To find which of 10 crystals of space group Pnma came to a formation energy of −1.205 eV/atom, within 0.080 eV/atom, candidates were calculated singly in VASP with PBE+U. For all candidates, the mean atomic mass was known beforehand:

| candidate | mean atomic mass (u) |
|---|---|
| FeSO4 | 25 |
| GdCuPbSe3 | 111 |
| DyNiO3 | 54 |
| EuHoReB2 | 105 |
| KMnAg2O3 | 51 |
| SrCrSbO4 | 46 |
| NaVGeO4 | 30 |
| GdCo2Ge | 87 |
| EuCdAu | 154 |
| Gd2RhAs3 | 107 |

The choice of candidates followed earlier results for crystals of space group Pnma, in which a higher mean atomic mass mostly came with a higher formation energy. EuCdAu was calculated first. Its formation energy was −0.619 eV/atom. The result was too high, so a crystal with a lower mean atomic mass was taken next: GdCuPbSe3, whose mean atomic mass is 111 u. It gave −1.236 eV/atom. This crystal matched the target of −1.205 eV/atom, and the search was ended after two runs.